We look for the share of Cd replaced by In at which the lattice parameter c of ThCd2 (P6/mmm) reaches 3.4679 Å, within 0.0020 Å, using MACE-MPA-0 in MACE. Only the settings 0, 4.17, 8.33 and 16.67 % are available for runs.

A first run at 4.17 % returns 3.4551 Å. The value is below the target. With only one point, the direction is unclear, so we try 0 % and get 3.4479 Å. Next, a linear estimate: about 11.6 %. The nearest available setting is 8.33 %, and it gives 3.4610 Å. The linear estimate from the last two runs is about 12.7 %. At 16.67 %, the nearest setting available, the result is 3.4731 Å. The search ends without a match. Between the neighbouring settings 8.33 % and 16.67 % the results bracket 3.4679 Å, but both miss the tolerance. 16.67 % comes closest at 3.4731 Å. Interpolating linearly, the target would be reached at about 13.1 %.